What biaxial strain in the (010) plane gives Al2InN3 (Cc) the minimum direct gap we want?

We want the biaxial strain in the (010) plane at which Al2InN3 (Cc) has a minimum direct gap of 3.79 eV, to within 0.01 eV, and we find it with PBE0@PBE calculations in GPAW 26.7.0. The atomic positions and cell shapes come from an earlier relaxation with PBEsol. The possible settings are -1.5, -0.75, 0, +0.75 and +1.5 %. Runs at other values are not an option.

At 0 %, the first calculation comes out at 3.88 eV.

It is too high so far, but one run alone cannot tell us which way to move. A second run at +0.75 % gives 3.83 eV.

The last two runs, joined by a straight line, reach the target at roughly +1.35 %. So the next run is at +1.5 %, the nearest setting available, giving 3.79 eV.

With this result inside the tolerance, the search is complete after three runs.